Finding the pressure that gives Mn2Fe2CoNi3 (P4mm) a target lattice parameter c

This workflow looks for the pressure that brings the lattice parameter c of Mn2Fe2CoNi3 (P4mm) to 14.075 Å, with a tolerance of 0.010 Å. The calculations use PBEsol in VASP. Only the settings 0, 5, 10 and 20 GPa can be computed.

The starting point is 0 GPa, and the result there is 14.136 Å.

The next setting follows from the fact that pressure usually shortens the lattice parameters. Since the value so far is too high, the run is made at 5 GPa, and the result is 14.069 Å. This result is within the tolerance, so the search ends here.